One candidate at a time, SevenNet-l3i5+D3(BJ) calculations in SevenNet 0.13.0 are used to find which of 13 crystals of space group C2 reaches a minimum optical phonon frequency of 54.60 cm⁻¹, to within 3.00 cm⁻¹.

The table below lists the mean nearest-neighbour distance for each candidate, as obtained in earlier calculations.

```
candidate   mean nearest-neighbour distance (Å)
Si3CO8                                    1.527
In2Cu2Se3S                                2.380
TiC3O8                                    1.422
SnC3O8                                    1.433
LuYTa2O8                                  1.969
YScTa2O8                                  1.962
AuAsP2S7                                  2.084
GeC3O8                                    1.414
Si2GePbO8                                 1.686
Li2TaNbO6                                 2.003
Zr6TiGeO16                                1.973
Al3In2As5                                 2.497
In3As2P                                   2.595
```

Earlier results for crystals of space group C2 show that those with a larger mean nearest-neighbour distance mostly have a lower minimum optical phonon frequency. This trend, which holds for crystals of space group C2, was used to guide the choice.

1. Starting with Al3In2As5, a minimum optical phonon frequency of 66.38 cm⁻¹ is obtained.
2. Since the result is too high, In3As2P follows, its mean nearest-neighbour distance being larger at 2.595 Å. It gives 52.98 cm⁻¹.

This crystal is the one sought, and the search ends here.